Determination of the biaxial strain in the (001) plane at which HfGeO4 (I4_1/a) attains a given mean nearest-neighbour distance

The mean nearest-neighbour distance of HfGeO4 (I4_1/a) is to be brought to 1.842 Å, with a tolerance of 0.002 Å, by varying the biaxial strain in the (001) plane. All values are obtained from AM05 calculations in SIESTA 5.4.2. Calculations can be carried out at the following settings only: -1.2, 0, +1.2 and +2.4 %.

First, the calculation is carried out at +2.4 %. The result is 1.877 Å. The next setting is fixed by the observation that stretching a crystal usually moves its atoms apart. As the present value is too high, the run is made at 0 %. It gives 1.853 Å. The linear estimate from the last two runs is about -1.1 %. Since -1.2 % is the nearest available setting, it is chosen, and it gives 1.841 Å. This meets the target: at -1.2 %, the value is 1.841 Å.